Calculations with PBEsol in VASP are used to find the biaxial strain in the (001) plane for which Al3Ni (Pmmm) attains a strain normal to the plane of 0.911 %, to within 0.300 %. The settings considered here are restricted to -1.6, -0.8, +0.8 and +1.6 %.

Starting at +0.8 %, the calculation gives -1.375 %. It is known that a crystal that is stretched in a plane usually gets thinner across it. With the current value too low, the calculation was therefore repeated at -1.6 %, which yielded 2.556 %. From a straight line through the two most recent results, the target is expected at about -0.60 %. The run is made at -0.8 %, the nearest available setting, and gives 1.114 %. With this value, the target of 0.911 % is met within the tolerance, so the search was ended after three runs.